Finding the thickness of a film with (001) faces that gives TiO2 (I4_1/amd) a chosen electron affinity

Calculations with PBEsol in CP2K 2026.2 seek the thickness of a film with (001) faces at which the electron affinity of TiO2 (I4_1/amd) equals 4.909 eV, within 0.010 eV. The possible settings are 4.8, 9.6, 14.3 and 19.1 Å. Values between them were not calculated.

The search starts at 4.8 Å. This gives 4.426 eV. A result that is too low at an extreme setting leaves settings on one side only. The search therefore continued with 9.6 Å. This run gave 4.853 eV. The target is still further on. The next run is made at 14.3 Å. It gives 4.906 eV. This is within the tolerance, and the search ended.